Using PET-MAD-S 1.6+D3(BJ) in UPET 0.3.1, the biaxial strain in the (0001) plane was adjusted from run to run to bring the mean nearest-neighbour distance of LiYPCl (R3m) to 2.6622 Å, within 0.0010 Å. The available settings are limited to 0, +0.75, +1.5 and +2.25 %.

Starting at +1.5 %, the value obtained is 2.6815 Å. It is known that stretching a crystal usually moves its atoms apart. As the value at this point was too high, 0 % was chosen next and returned 2.6621 Å. This is within the tolerance of the target, so the search ends here.